To find out at which strain along [1-100] under uniaxial stress the mean nearest-neighbour distance of Al2Ga3Sb5 (R3m) equals 2.641 Å within 0.001 Å, a series of PBEsol runs was made in VASP 6.6.1. We only have calculations at -1.5, 0, +1.5 and +3 %, so those are the settings to choose from.

A first calculation at 0 % comes out at 2.652 Å. The value so far is too high. Since stretching a crystal usually moves its atoms apart, the next setting to try is -1.5 %, which gives 2.641 Å. That is within the tolerance, so the search stops here.